Using LDA in Quantum ESPRESSO, we search for the biaxial strain in the (0001) plane that gives Mo2TeSe2S (P3m1) a minimum direct gap of 0.87 eV, within a tolerance of 0.01 eV. Only the settings -1.6, -0.8, 0 and +0.8 % can actually be computed here.

At +0.8 %, the first result is 0.77 eV.

We started at the edge of the range and landed too low. From here the search can only go one way, so we try -0.8 %. This gives 0.97 eV.

Drawing a straight line through the last two results, we expect the target at about 0.00 %. At 0 %, the nearest setting we can use, the result is 0.87 eV.

That meets the target, so we stop after three runs.